Finding the biaxial strain in the (100) plane that gives MgGeP2 (I-42d) the wanted volume per atom

Our question is this: which biaxial strain in the (100) plane brings the volume per atom of MgGeP2 (I-42d) to 22.23 Å³, to within 0.04 Å³? To find out, we run calculations with SevenNet-0 in SevenNet. One practical point before we go on: calculations can be done only at -2, -1, 0, +1 and +2 %.

The calculation at 0 % comes first and gives 22.63 Å³. The current result is too high. We can use what we know, namely that stretching a crystal usually gives it more volume, to pick −1 % as the next setting. It gives 22.44 Å³. A linear estimate based on the last two runs points to about −2.1 %. At −2 %, the nearest available setting, the result is 22.25 Å³. Good, that lies within the tolerance of the target value. The search ends here.